The aim is to find, among 11 films that contain aluminium, one with an ionisation energy of 4.893 eV to within 0.040 eV. Each candidate was calculated in turn with rev-vdW-DF2 in CP2K 2026.2. All structures were relaxed with PBE before these calculations.

From earlier calculations, the candidates have the following band gaps:

\begin{tabular}{lrrr}
\hline
candidate & crystal structure & film & band gap (eV) \\
\hline
VAlC2(11-20) & P3m1 & 6.8 Å & 0.3 \\
Al2In3Sb3As2(100) & Imm2 & 4.4 Å & 1.0 \\
Al2GaSbAs2(11-20) & P3m1 & 4.2 Å & 1.7 \\
Al2Ga2Sb3As(11-20) & R3m & 10.8 Å & 0.6 \\
Al2O3(100) & C2/m & 5.8 Å & 4.2 \\
Al2InP3(100) & Cmc2\_1 & 12.0 Å & 1.8 \\
AlBPN(11-20) & P3m1 & 9.5 Å & 1.7 \\
AlInAsP(11-20) & P3m1 & 6.2 Å & 0.8 \\
AlIn2AsP2(010) & Imm2 & 12.4 Å & 1.1 \\
ScAl2InN4(11-20) & R-3m & 6.2 Å & 0.2 \\
AlBN2(11-20) & R3m & 7.2 Å & 1.9 \\
\hline
\end{tabular}

For films that contain aluminium, earlier results show that a larger band gap mostly goes with a higher ionisation energy. The choice of candidate follows this.

We began with AlBPN(11-20), which gives 5.325 eV.

Above the target, hence a smaller band gap: Al2In3Sb3As2(100), with 1.0 eV, gives 4.920 eV.

This meets the target of 4.893 eV, so it is the crystal in question.